Objective: the pressure at which CdSe (zinc blende) has a minimum direct gap of 1.211 eV, to within 0.009 eV. Method: G0W0@PBEsol as implemented in VASP 6.6.1. All structures had been relaxed with PBEsol prior to these calculations. Calculations are available only at the following settings: 0, 1.5, 3 and 4.5 GPa.

The search starts at 3 GPa, giving 1.339 eV. Since the value is too high and its dependence on the setting is unknown, a second point at 1.5 GPa is calculated: 1.279 eV. Taking the last two results as linear gives about -0.2 GPa for the target. The nearest available setting is 0 GPa, with 1.208 eV. The target of 1.211 eV is thus reached within tolerance after three runs.